**Search among crystals of space group Pmn2_1 for a set Debye temperature**

Using MACE with MACE-MPA-0, candidates among 11 crystals of space group Pmn2_1 are calculated one by one until one has a Debye temperature of 253.87 K, within 9.00 K.

Each candidate already has a calculated mean nearest-neighbour distance. These are:

| candidate | mean nearest-neighbour distance (Å) |
|---|---|
| Pd2SiGe | 2.4937 |
| AlGaInSb3 | 2.7067 |
| Ni2SiGe | 2.3164 |
| NbAlO4 | 1.8805 |
| Pt2SiGe | 2.4745 |
| TiPtSi2 | 2.5236 |
| PdPtGe2 | 2.5126 |
| CoIrSiGe | 2.3706 |
| HfNiGe2 | 2.4770 |
| IrRuSi2 | 2.4415 |
| Ti2SiGe | 2.5068 |

Earlier results for crystals of space group Pmn2_1 show that those with a larger mean nearest-neighbour distance mostly have a lower Debye temperature. This guides the choice.

1. Starting with TiPtSi2, the Debye temperature comes out at 235.21 K.
2. The result lies below the target. The next candidate therefore has a smaller mean nearest-neighbour distance: Pd2SiGe, at 2.4937 Å, which gives 323.02 K.
3. The result is above target. Next comes PdPtGe2, whose mean nearest-neighbour distance is larger at 2.5126 Å, and it gives 257.44 K.

Match found. The search ends with this crystal.